Finding the strain along [001] under uniaxial stress at which ZnF2 (rutile) has the wanted birefringence

For ZnF2 (rutile), the task is to tune the strain along [001] under uniaxial stress until the birefringence is 0.0255, within 0.0007. Each setting is calculated with PBE in VASP 6.6.1. Only the settings -3, -1.5, 0, +1.5 and +3 % are available for runs.

The search begins at 0 %, with a result of 0.0332.

This is too high. A single run says nothing about which way the value moves, so we tried +1.5 % as well and got 0.0366.

A straight line through the last two runs reaches the target at about -3.4 %. The nearest setting available is -3 %, and it gives 0.0254.

The value is within the tolerance, and we stopped the search at this point, after three runs in total.

Here is the full list of runs described in this section, in the order in which they were carried out.

```
strain (%)  birefringence, extraordinary less ordinary index
0                                                     0.0332
1.5                                                   0.0366
-3                                                    0.0254
```